### Searching crystals of space group R3m for a target maximum zone-centre phonon frequency without LO shift

Goal: among 14 crystals of space group R3m, one with a maximum zone-centre phonon frequency without LO shift of 167 cm⁻¹, within 20 cm⁻¹. The maximum zone-centre phonon frequency without LO shift is calculated per candidate with r2SCAN+rVV10 in the unnamed plane-wave code. The following table gives the mean nearest-neighbour distance of the candidates, taken from earlier calculations.

```
candidate    mean nearest-neighbour distance (Å)
MoS2                                        2.40
WSe2                                        2.53
MoTe2                                       2.72
ScZnInO4                                    2.02
TaSbC2                                      2.09
WTeS                                        2.52
InSe                                        2.64
In2GeTe4                                    2.89
GeSb2Se4                                    2.77
Sb2Te2S                                     2.90
Pb2TeSe                                     2.93
InS                                         2.52
Cs2TiBr3Cl3                                 2.70
Ga2TeSe                                     2.50
```

For crystals of space group R3m, earlier results link a larger mean nearest-neighbour distance to a lower maximum zone-centre phonon frequency without LO shift in most cases. The choice of candidates follows this rule.

First we calculate InSe: the maximum zone-centre phonon frequency without LO shift is 228 cm⁻¹. Since the value is above the target, the next choice is MoTe2, whose mean nearest-neighbour distance is larger at 2.72 Å. The result is 289 cm⁻¹. With MoTe2 the result got worse, contrary to the rule of thumb. This shows that the mean nearest-neighbour distance is only a rough guide. We continue. Since the value is above the target, the next choice is Pb2TeSe, whose mean nearest-neighbour distance is larger at 2.93 Å. The result is 163 cm⁻¹. This is the crystal the search was looking for.